Screening point defects in crystals that contain arsenic for a target change in volume per atom

Which of 13 point defects in crystals that contain arsenic has a change in volume per atom of -0.586 %, within 0.100 %? The change in volume per atom is calculated with PBE in VASP 6.6.1, one candidate at a time. The distance to the site's neighbours of each candidate is known from earlier calculations, as listed below.

```
candidate,crystal structure,defect,mean distance to neighbours (Å)
GaIn4Sb3As2,R3m,"Mg-doped, cell of 30 atoms",2.7146
Al2In2SbAs2P,Pmm2,12.5% Se,2.6969
SrMg2As2,P-3m1,"Sb-doped, −3% biaxial strain in the (0001) plane, cell of 30 atoms",2.8879
NiAsSe,P2_13,"N-doped, cell of 24 atoms",2.1862
Al2GaInSb2As2,Pm,"25% S, +1.2% biaxial strain in the (001) plane",2.6242
Al4SbAs3,R3m,"Te-doped, cell of 32 atoms",2.7397
Ga5SbAs2P2,R3m,"Fe-doped, cell of 30 atoms",2.4099
Na2Re2AsP,P4mm,"Te-doped, +3% biaxial strain in the (001) plane, cell of 24 atoms",2.6951
AlInSbAs,Pmm2,25% Cd,2.7168
Cu3AsSe4,I-42m,"Ge-doped, cell of 32 atoms",2.4526
Al3Ga3SbAs5,P3m1,11.1% Si,2.4389
AlGa3InAs5,R3m,"Sn-doped, cell of 30 atoms",2.6902
Al3SbAs2,Imm2,"Zn-doped, cell of 30 atoms",2.5334
```

Earlier results for point defects in crystals that contain arsenic show that those with a larger distance to the site's neighbours mostly have a larger change in volume per atom. This guides the choice.

A first calculation, for Al2In2SbAs2P with 12.5% Se, returns 1.228 %. Too high. Turning to a smaller distance to the site's neighbours, the next candidate is Zn-doped Al3SbAs2 (2.5334 Å), which gives -0.248 %. From the last two results, a straight line points to a distance to the site's neighbours near 2.4960 Å. Running Ge-doped Cu3AsSe4, at 2.4526 Å, gives -0.526 %. This is the crystal that was looked for. It meets -0.586 %, and the search needed three runs.